To find the biaxial strain in the (0001) plane that gives C (R-3m) a mean nearest-neighbour distance of 1.3840 Å (within 0.0030 Å), we ran a series of GFN1-xTB calculations in tblite 0.8.0. Keep in mind that the calculations are available at -3.6, -2.4, -1.2 and 0 % and at no other settings.

The first run, at −3.6 %, gives 1.3678 Å. The current value is too low, and stretching a crystal usually moves its atoms apart. This points to −1.2 % as the next setting. The run gives 1.4019 Å. A linear estimate from the last two runs puts the target near −2.5 %. We run at −2.4 %, the closest available setting, and get 1.3849 Å. This is acceptably close to the target of 1.3840 Å, so the search is complete.